The task is to pick from 11 crystals that contain oxygen the one whose density is 8.91 g/cm³, to within 0.30 g/cm³. Each candidate in turn is calculated with PBEsol, using the unnamed code.

The mean atomic mass of every candidate is known in advance. It is listed below.

| candidate | mean atomic mass (u) |
|---|---|
| Ba2CuHgO4 (P4/mmm) | 75.3 |
| HgO (P3_121) | 108.3 |
| CaMnO3 (cubic perovskite) | 28.6 |
| Al2O3 (Pnnm) | 20.4 |
| W3O (Pm-3n) | 141.9 |
| Ga2O3 (Cc) | 37.5 |
| KCaHfBiO6 (F-43m) | 56.3 |
| Mg3SiO (Pm-3m) | 23.4 |
| TiHgO3 (R-3c) | 59.3 |
| LiMnO2 (C2/m) | 23.5 |
| Ag5Pb2O6 (P-31m) | 80.7 |

Earlier results for crystals that contain oxygen link the two properties: a higher mean atomic mass usually means a higher density. We use this to choose.

1. Starting with Ga2O3, we obtain 4.66 g/cm³.
2. The value is too low. Next comes Ba2CuHgO4, whose mean atomic mass is higher, at 75.3 u. It gives 7.06 g/cm³.
3. A linear estimate from the last two points gives a mean atomic mass of about 104.4 u. Of those left, HgO comes nearest, with 108.3 u. It gives 10.90 g/cm³.
4. Assuming a straight line through the last two results, the target lies at a mean atomic mass of about 91.2 u. We pick Ag5Pb2O6, whose mean atomic mass of 80.7 u is closest, and get 8.95 g/cm³.

That matches the target of 8.91 g/cm³. The search ends here.